Which of the sheets that contain tungsten has the work function we want?

The question is which of 10 sheets that contain tungsten has a work function of 4.89 eV, to within 0.06 eV. To answer it, we calculate the work function candidate by candidate, using PBE in CP2K 2026.2.

From earlier calculations we already know the mean nearest-neighbour distance of each candidate. Here they are:

```
candidate,mean nearest-neighbour distance (Å)
NbWTe3S,2.6153
WTeSe,2.6348
TiW2SnSe4S4,2.4870
ReWSe4,2.5307
WSnS4,2.4514
NbWSe2S2,2.4724
TaNbW2S8,2.4292
VWSe2S2,2.4185
ZrW2MoSe8,2.5696
PtWSe4,2.5532
```

Earlier results tell us something useful about sheets that contain tungsten: when the mean nearest-neighbour distance is larger, the work function is mostly smaller. This guides which candidate we pick.

We start with TiW2SnSe4S4. Its work function comes out as 5.57 eV.

The value is above the target. We move to a larger mean nearest-neighbour distance and pick ZrW2MoSe8, with 2.5696 Å, which gives 5.38 eV.

To bring the value down, we go to a crystal with a larger mean nearest-neighbour distance: WTeSe, at 2.6348 Å. This gives 4.56 eV.

With a straight line through the last two results, the target should be at a mean nearest-neighbour distance of about 2.6086 Å. Nearest to that among the rest is NbWTe3S, at 2.6153 Å, which gives 4.95 eV.

We have found our crystal, so the search is finished.